### Finding the biaxial strain in the (001) plane that gives MgW (Cmmm) a desired mean nearest-neighbour distance

For MgW (Cmmm), the biaxial strain in the (001) plane is sought at which its mean nearest-neighbour distance comes to 2.6579 Å, within 0.0040 Å, by means of PBEsol calculations performed with GPAW. Calculations are available only at -1.5, -0.75, 0, +0.75 and +1.5 %, so the answer can be given only in terms of these settings.

At 0 %, the initial run produces 2.6972 Å. The present value is too high. Given that stretching a crystal usually moves its atoms apart, the appropriate step is towards -1.5 %, and the run at that setting returned 2.6567 Å. No further calculation is required, as this result already lies within the tolerance.